## Biaxial strain in the (001) plane as a control on the density of SnP (I4mm)

The task is to find the biaxial strain in the (001) plane at which the density of SnP (I4mm) reaches 5.527 g/cm³, within 0.010 g/cm³, using PBE calculations in Quantum ESPRESSO 7.5. Runs are possible at -3, -2, -1 and 0 % only, so the answer has to be one of these settings.

With the setting at 0 %, the first result is 5.471 g/cm³.

So far the result is too low, and because stretching a crystal usually lowers its density, the search moves to −1 %. There the calculation gives 5.529 g/cm³. This is within the tolerance, and the search ends after two runs.